At which strain along [110] under uniaxial stress does the minimum direct gap of Sn2Pb3Te3Se2 (I4mm) come to 0.301 eV, within 0.004 eV? Calculations with PBEsol, run in SIESTA, are used to answer this. Structures were relaxed beforehand with PBE, not with the method used here. Runs can be performed at the following settings only: -3, -1.5, 0 and +1.5 %.

At +1.5 %, the first result is 0.291 eV.

An extreme setting was used first and produced a result below the target. Only one side of the range is left to search. -1.5 % gave 0.333 eV.

The results at -1.5 % and +1.5 % bracket the target. At 0 %, in between, 0.302 eV is obtained.

The target of 0.301 eV is met within the tolerance. The search is complete after three runs.

For exactly 0.301 eV, interpolation gives about +0.14 %.